For YFe5 (P6/mmm), we search for the biaxial strain in the (0001) plane that gives a volume per atom of 13.072 Å³, within 0.030 Å³. Each run uses PBEsol in VASP 6.6.1. We can run the calculations only at -3, -2, -1 and 0 %.

The first run, at -3 %, gives 12.879 Å³. With the value too low, we turn to -1 %, because stretching a crystal usually gives it more volume. This run gives 13.241 Å³. A straight line through the last two runs reaches the target at about -1.9 %. The nearest available setting is -2 %, which gives 13.056 Å³. This meets the target of 13.072 Å³ within the tolerance, which ends the search after three runs.